We want the pressure at which Ga3InSb4 (R3m) has a density of 5.77 g/cm³, give or take 0.04 g/cm³. To find it we run PBE+D3(BJ) calculations with VASP 6.6.1. Now, runs can be done at 0, 2, 4 and 8 GPa, but not at any other setting.

Our opening run at 0 GPa yields 5.54 g/cm³. What we have so far is too low. Physics helps here: pressure raises the density. Following that, the next setting is 4 GPa, and it gives 5.96 g/cm³. From the last two runs, a straight line suggests about 2.2 GPa. So 2 GPa is next, being the nearest we have, and it comes out at 5.76 g/cm³. That result is within the tolerance, and the search ends.